Finding the pressure that gives AlBN2 (P-6m2) a desired volume per atom

At which pressure does the volume per atom of AlBN2 (P-6m2) come to 12.19 Å³, within a tolerance of 0.07 Å³? To answer this, a series of PBE+D3(BJ) calculations was run in VASP 6.6.1. Calculations are available only at 0, 1.5, 3 and 4.5 GPa, so the answer can be given only in terms of these settings.

The first run, at 3 GPa, gives 11.14 Å³. The value obtained so far is too low, and since pressure lowers the volume per atom, the next run was placed at 1.5 GPa, which gave 11.55 Å³. From a straight line through the last two results, the target should be reached at about -0.8 GPa, and the run at the nearest available setting, 0 GPa, yields 12.16 Å³. This falls within the tolerance around the target of 12.19 Å³, so the search closes after three runs.